### Finding the biaxial strain in the (001) plane that gives Si2GeN4 (P2_1/m) a chosen density

This search looks for the biaxial strain in the (001) plane that gives Si2GeN4 (P2_1/m) a density of 3.934 g/cm³, to within 0.008 g/cm³. Each run is a PBE calculation in VASP. Runs can be made at -1.6, -0.8, 0, +0.8 and +1.6 % only.

The search starts at 0 %. This gives 3.888 g/cm³. So far the value was too low. The search moved to -1.6 % because stretching a crystal usually lowers its density. This run gave 3.970 g/cm³. A straight line through the last two runs reaches the target at about -0.90 %. The nearest available setting is -0.8 %. It gives 3.929 g/cm³. This is close enough to the target. The search took three runs in all.